Take CdTe (zinc blende). Which biaxial strain in the (110) plane gives it a density of 5.85 g/cm³, to within 0.01 g/cm³? We'll find out by running PBEsol in VASP. We can't pick any setting we like. We can run at -1.5, -1, -0.5 and 0 %, and only there.

We start at -1 %. That gives 5.88 g/cm³. The last value was too high. We know stretching a crystal usually lowers its density. That tells us the side to search. 0 % is next, and it gives 5.82 g/cm³. Put a straight line through those two points. The target sits at roughly -0.50 %. We run -0.5 %, the nearest setting, and get 5.85 g/cm³. That is within the tolerance. We stop here.